Which share of Ga replaced by Al brings the lattice parameter c of GaInN2 (P3m1) to 5.458 Å, within 0.003 Å? Calculations with PBEsol, done in Quantum ESPRESSO 7.5, settle this. The choice of setting is limited to 0, 33.3, 66.7 and 100 %.

The first run, at 33.3 %, gives 5.475 Å. The value so far is too high. A second run follows at 0 %, to see which way to go. Result: 5.493 Å.

Drawing a straight line through the last two results points to about 65 %. The next run is at 66.7 %, the nearest possible. It gives 5.458 Å. The target 5.458 Å is met within the tolerance. The search ends here.